To find the biaxial strain in the (001) plane at which the minimum direct gap of Ba2TiSnO6 (Pmm2) comes to 2.064 eV, give or take 0.030 eV, I did a series of WC runs in GPAW 26.7.0. Before these calculations, the structures had been relaxed with PBE. I have -2, -1, 0, +1 and +2 % to choose from when setting up runs, and nothing in between.

I started at 0 %, which gives 2.205 eV. That is too high, and one run does not show which way to go, so I tried +2 %. It gives 1.892 eV. The linear estimate from the last two points is about +0.9 %. I ran the closest available setting, +1 %, and got 2.048 eV. This lies within the tolerance, which ends the search after three runs.